I had 10 crystals that contain arsenic and wanted one with a minimum direct gap of 0.46 eV, give or take 0.06 eV. Using PBEsol+D3(BJ) in Quantum ESPRESSO, I calculated the minimum direct gap for one candidate after another. Before these calculations, I had relaxed the crystal structures with r2SCAN. For every candidate, the mean atomic mass is already known:

\begin{tabular}{lr}
\hline
candidate & mean atomic mass (u) \\
\hline
AlAs (zinc blende) & 51.0 \\
MgSnAs2 (I-42d) & 73.2 \\
Al3SbAs2 (P3m1) & 58.8 \\
MgGeAs2 (I-42d) & 61.7 \\
RbAsF6 (R-3) & 34.3 \\
Ga2AsP (P-4m2) & 61.3 \\
MgSiAs2 (I-42d) & 50.6 \\
Ga5As3P2 (Imm2) & 63.5 \\
Al2InSbAs2 (Imm2) & 73.4 \\
Al3Ga2Sb4As (Imm2) & 78.2 \\
\hline
\end{tabular}

Among crystals that contain arsenic, earlier results suggest that a higher mean atomic mass mostly goes with a smaller minimum direct gap. That gave me a way to choose.

I started with Al3SbAs2, which gives 0.65 eV. The value is too high, so the next candidate has a higher mean atomic mass: Ga2AsP, at 61.3 u, giving 1.01 eV. The rule of thumb failed for Ga2AsP, whose result moved away from the target. So the mean atomic mass is only part of the picture, and I continued. Since the value is too high, I chose Ga5As3P2, with a mean atomic mass of 63.5 u, which is higher. The result is 0.85 eV. Since the value is too high, I chose MgSnAs2, with a mean atomic mass of 73.2 u, which is higher. The result is 0.47 eV. With this, the search is over: this crystal is the one I was after.